**A screen of crystals of space group R3 for a given density**

We look for a density of 4.866 g/cm³, within 0.200 g/cm³, among 8 crystals of space group R3. Each candidate is calculated separately. The method is rev-vdW-DF2, the program Quantum ESPRESSO.

We start from the mean atomic mass, which is known for all candidates:

| candidate | mean atomic mass (u) |
|---|---|
| CdSnP2S6 | 49 |
| GeSn3O6 | 52 |
| SnPb3O6 | 84 |
| LiTaAuCl6 | 66 |
| CdSiCl6 | 44 |
| Ge3SnO6 | 43 |
| ZrPtSnSe6 | 98 |
| MgHf2GeO6 | 55 |

The mean atomic mass helps us here. In earlier results for crystals of space group R3, crystals with a higher mean atomic mass mostly also had a higher density.

Our first choice is MgHf2GeO6. The calculated density is 7.402 g/cm³. The value is above the target. Next comes Ge3SnO6, whose mean atomic mass is lower at 43 u. The result is 4.904 g/cm³. This is the crystal we want. It took two runs to find it.